In this exercise, we search 13 crystals of the NiAs type for one with a density of 8.08 g/cm³, to within 0.20 g/cm³. Each candidate is calculated separately with CHGNet 0.3.0 in the chgnet package.

The table below lists the mean atomic mass of each candidate, which is already known.

| candidate | mean atomic mass (u) |
|---|---|
| CrSb | 86.9 |
| GeTe | 100.1 |
| NiTe | 93.1 |
| ZrN | 52.6 |
| PdBi | 157.7 |
| PtTe | 161.3 |
| AlAs | 51.0 |
| CoSn | 88.8 |
| HfP | 104.7 |
| NbAs | 83.9 |
| TaN | 97.5 |
| TcN | 55.5 |
| NbN | 53.5 |

We pick candidates with one trend in mind. In earlier results for crystals of the NiAs type, a higher mean atomic mass mostly came with a higher density.

Starting with TaN, we get a density of 15.09 g/cm³.

That is too high, so the next candidate should have a lower mean atomic mass: AlAs, with 51.0 u. It gives 4.54 g/cm³.

Fitting a straight line through the last two results, the target lies near a mean atomic mass of 66.6 u. So we try TcN, with a mean atomic mass of 55.5 u, and obtain 9.47 g/cm³.

We need a lower result, which points to a lower mean atomic mass. ZrN, with 52.6 u, gives 7.14 g/cm³.

That is too low, so the next candidate should have a higher mean atomic mass: NbN, with 53.5 u. It gives 8.18 g/cm³.

This lies within the tolerance of the target, so we have found our crystal.